Finding the biaxial strain in the (001) plane that gives AlGaO3 (C2/m) a set band gap

The question is which biaxial strain in the (001) plane brings the band gap of AlGaO3 (C2/m) to 5.429 eV, within 0.010 eV. Each run uses HSE06@PBE in GPAW. The structures used here were relaxed with PBEsol in advance. The search is limited to runs at -3, -2, -1 and 0 %.

A first calculation at 0 % yields 5.157 eV.

The first run used the extreme setting and gave a value that is too low, so only settings on one side remain. The next is −1 %, which gives 5.276 eV.

The last two runs, joined by a straight line, point to about −2.3 %. −2 % is the closest available and gives 5.364 eV.

A linear estimate from the last two runs puts the target near −2.7 %. The closest setting, −3 %, yields 5.426 eV.

This is within tolerance of the target, 5.429 eV, and the search ends after four runs.